The task is to find, among 11 point defects in crystals that contain silicon, a crystal with a maximum gap near the Fermi level of 0.77 eV within 0.06 eV. We calculate one candidate after another with r2SCAN, using the unnamed code. Earlier calculations supply the change in volume per atom for all candidates, and I list them here.

| candidate | crystal structure | defect | change in volume (%) |
|---|---|---|---|
| Si5Ge3 | P-43m | Sb-doped, cell of 64 atoms | 0.761 |
| Hf3SiO8 | Immm | Sb-doped, cell of 48 atoms | 2.878 |
| Si2N2O | Cmc2_1 | Mo-doped, cell of 60 atoms | 1.534 |
| SiGeSnN4 | P2_1/m | Ce-doped, cell of 28 atoms | 2.271 |
| ZrHfSi2O8 | Cm | 12.5% V | 1.430 |
| BaCuSi2P3 | P2_1/m | Al-doped, cell of 28 atoms | 0.325 |
| ZnCu2SiS4 | Pmn2_1 | Se-doped, cell of 32 atoms | 1.060 |
| Si3N4 | P6_3/m | Rh-doped, cell of 42 atoms | 1.366 |
| SiO2 | rutile | V-doped, cell of 48 atoms | 1.541 |
| BaSi2 | Pnma | 3.12% Cl | 0.227 |
| Sr3Si2Sb4 | C2/c | Se-doped, cell of 36 atoms | -1.372 |

Earlier results show a trend for point defects in crystals that contain silicon. When their change in volume per atom is larger, their maximum gap near the Fermi level is mostly larger as well, so I let this guide the choice.

Our first calculation treats Ce-doped SiGeSnN4 and gives a maximum gap near the Fermi level of 1.35 eV. Because the result is too high, we move to a smaller change in volume per atom and choose Se-doped ZnCu2SiS4 (1.060 %). Its result is 1.71 eV. The rule of thumb fails for Se-doped ZnCu2SiS4, whose result lies further from the target. Clearly the change in volume per atom does not tell the whole story, and the search goes on. To bring the result down, we look for a crystal with a smaller change in volume per atom. Se-doped Sr3Si2Sb4, at -1.372 %, gives 0.76 eV. That is close enough to 0.77 eV, and the search ends with this crystal.